**A screen of crystals that contain carbon for a chosen minimum direct gap**

Among 12 crystals that contain carbon, we look for a minimum direct gap of 2.83 eV, allowing a tolerance of 0.10 eV. The minimum direct gap is computed with r2SCAN in the unnamed plane-wave code, one candidate at a time.

The table below lists the mean nearest-neighbour distance of the candidates, as obtained in earlier calculations.

```
candidate,structure,mean nearest-neighbour distance (Å)
ZrSi4C5,R3m,1.9148
Sc2SeC,R3m,2.2454
HfC,P3m1,2.1601
RbSrCO3F,P-6m2,1.8467
Ca2C,antifluorite,2.7093
CuCNO,Cm,1.3698
MgC2,C2/m,1.5703
AlInC3N6,R3c,1.3794
SrC2,C2/m,1.7543
GeC,Iba2,1.7605
Ge2CO6,C222,1.5343
Ca3HfAs2C,P-6m2,2.6219
```

The choice of the next candidate follows a tendency seen in earlier results for crystals that contain carbon, where a larger mean nearest-neighbour distance mostly goes with a smaller minimum direct gap.

A first calculation for ZrSi4C5 yields 0.96 eV.

This is too low, so a crystal with a smaller mean nearest-neighbour distance comes next: AlInC3N6, whose mean nearest-neighbour distance is 1.3794 Å. It gives 2.88 eV.

This value agrees with the target of 2.83 eV within the tolerance, so this crystal is the one looked for.